### Finding the strain along [010] under uniaxial stress that gives TaNbSe3 (P2_1/m) a chosen transverse strain

The question is at which strain along [010] under uniaxial stress the transverse strain of TaNbSe3 (P2_1/m) reaches 0.83 %, within 0.09 %. Calculations with PET-OMAD-S in UPET answer it. Runs are available only at the following settings: -3, -1.5, +1.5 and +3 %.

At +1.5 % the result is −0.41 %. It is known that a crystal that is stretched in one direction usually shrinks across it. The value reached so far is too low. The next run therefore uses −3 %. Its result is 0.85 %. The tolerance is met. The search is complete after two runs.